Calculations with PBEsol in the unnamed plane-wave code are used to locate the shear strain between [110] and [001] at which the Fermi velocity of FeNiPt2 (P4/mmm) equals 3.256 ×10⁵ m/s to within 0.004 ×10⁵ m/s. Runs are available only at 0, +2.25, +4.5 and +6.75 %.

Run 1 at 0 %: 3.246 ×10⁵ m/s. The first result, obtained at the outermost setting, is under the target. All remaining settings therefore lie in one direction, and the next run, with +2.25 %, gives 3.255 ×10⁵ m/s. The value falls inside the tolerance, and the search ends here.